Searching among crystals that contain tellurium for a crystal with a chosen mean nearest-neighbour distance

Which of 13 crystals that contain tellurium has a mean nearest-neighbour distance of 2.8364 Å, to within 0.0300 Å? The mean nearest-neighbour distance is calculated for one candidate after another with rSCAN in GPAW. For all candidates the mean atomic mass is known in advance, as the table shows.

| candidate | structure | mean atomic mass (u) |
|---|---|---|
| SnTe | rock salt | 123.2 |
| CdHgTeSe | R3m | 129.9 |
| AlGaTe5 | I-4 | 105.0 |
| HgTe | zinc blende | 164.1 |
| NbCu3Te4 | P-43m | 99.2 |
| Ga4TeSeS2 | Pm | 68.7 |
| SrTe | rock salt | 107.6 |
| InTe | rock salt | 121.2 |
| BiTe | P6_3/mmc | 168.3 |
| MgTe2 | Pa-3 | 93.2 |
| SrLi4TeC | R3m | 36.4 |
| Na2Zn3Te4 | P-43m | 83.6 |
| ZnIn2Te4 | I-4 | 115.1 |

The choice of candidates draws on earlier results for crystals that contain tellurium, in which those with a higher mean atomic mass mostly show a larger mean nearest-neighbour distance. The first candidate is Na2Zn3Te4, with a mean nearest-neighbour distance of 2.7781 Å. Since the result is too low, MgTe2 is chosen next for its higher mean atomic mass of 93.2 u, and it gives 2.8269 Å. Being within the tolerance, this crystal concludes the search.